The search covers 11 films with (001) faces and seeks an ionisation energy of 4.956 eV, within 0.100 eV. Each step is one r2SCAN calculation in VASP. Structures had been relaxed with PBEsol before these calculations.

From earlier calculations, the candidates have the following band gaps:

```
candidate,crystal structure,film,band gap (eV)
RuSe2(001),Pa-3,5.9 Å,0.7
TiMoN2O2(001),C2/m,18.9 Å,1.6
PbS(001),rock salt,8.9 Å,1.2
BaCl2(001),Pnma,14.0 Å,5.8
CaTe(001),rock salt,18.9 Å,2.0
MgGeO3(001),C2/c,10.2 Å,3.2
Rb2CaH3Br(001),–,"15 Å, Br at the surface",4.1
TiO2(001),P2_1/c,4.9 Å,3.2
SiGe(001),C2/m,"6.7 Å, H-capped",1.7
Rh4As3PTe4(001),–,"12 Å, P at the surface",0.2
Mg3Zn2O5(001),Immm,15.0 Å,1.8
```

In earlier results for films with (001) faces, band gaps and ionisation energies mostly rise together. A larger band gap thus suggests a higher ionisation energy.

The first candidate is BaCl2(001). Its ionisation energy comes out as 6.951 eV. To lower the result, the next crystal has a smaller band gap: MgGeO3(001), 3.2 eV, giving 6.662 eV. The value exceeds the target, so the choice moves to a smaller band gap. RuSe2(001) (0.7 eV) gives 4.996 eV. This matches the target of 4.956 eV, so this crystal is the one sought. The search ends after three runs.